The question now is at which pressure the mean nearest-neighbour distance of In4NiCu7 (P-3m1) reaches 2.5904 Å, to within 0.0040 Å. I answer it with r2SCAN calculations in VASP 6.6.1. Runs are possible at 0, 4, 8, 12 and 16 GPa, and at no other settings.

At 0 GPa I obtain 2.6270 Å. I have a value that is too high. Because pressure usually brings the atoms closer together, the next setting to try is 8 GPa, and it yields 2.5794 Å. Since the results at 0 GPa and 8 GPa bracket the target, the next run is at 4 GPa, between them. This gives 2.6016 Å. The target 2.5904 Å lies between the results for 4 GPa and 8 GPa, which are neighbouring settings, but neither is close enough. The nearer of the two is 8 GPa, with 2.5794 Å. A straight line between them would reach the target at about 6.0 GPa.